Using PBE in the unnamed code, I searched for the share of Ge replaced by Si that brings the lattice parameter a of GeSnO4 (Immm) to 6.58 Å, within 0.01 Å. The available settings are 0, 25, 50, 75 and 100 %. No runs are possible between or beyond these values.

My first run was at 75 %. It gave 6.48 Å.

The value is too low, and one run alone does not show the direction. A second run at 100 % gave 6.46 Å.

Wrong direction. On the other side, at 50 %, I got 6.50 Å.

The value moved the right way, not far enough. At 25 %, further on, I got 6.58 Å.

Since this lies within the tolerance, no further runs were needed. The search took four runs in total.